Searching crystals that contain zinc for a target bulk modulus

We search 10 crystals that contain zinc for a bulk modulus of 53.43 GPa, allowing 3.00 GPa. One candidate at a time is calculated with PBEsol in the unnamed code. From earlier calculations, the candidates have the following formation energies:

```
candidate        structure  formation energy (eV/atom)
ZnCu2GeS4            I-42m                     -0.4935
Zn3Hg3Se2S4           P3m1                     -0.4441
Zn2CdO3             P6_3mc                     -1.2777
ZnSnO3                 R32                     -1.5775
ZnAu2GeTe4             I-4                     -0.0853
Zn2Ge         antifluorite                      0.0936
ZnCdSn2As2P2            P1                     -0.1231
Zn3CdAs8              C222                     -0.0520
MgZn5Te6              Pmm2                     -0.4622
MgZn4O5                I-4                     -1.7000
```

Earlier results for crystals that contain zinc show that those with a higher formation energy mostly have a lower bulk modulus. This guides the choice of the next candidate. For the first candidate, MgZn4O5, the result is 139.22 GPa. The value exceeds the target. A crystal with a higher formation energy is next, Zn3Hg3Se2S4 with -0.4441 eV/atom, and it gives 63.06 GPa. From a straight line through the two latest results, the target lies at a formation energy of roughly -0.2853 eV/atom. We take ZnCdSn2As2P2, with -0.1231 eV/atom, and obtain 62.61 GPa. Too high, so we move to a higher formation energy. For Zn3CdAs8, with -0.0520 eV/atom, the result is 52.20 GPa. This crystal is the one sought, and the search ends.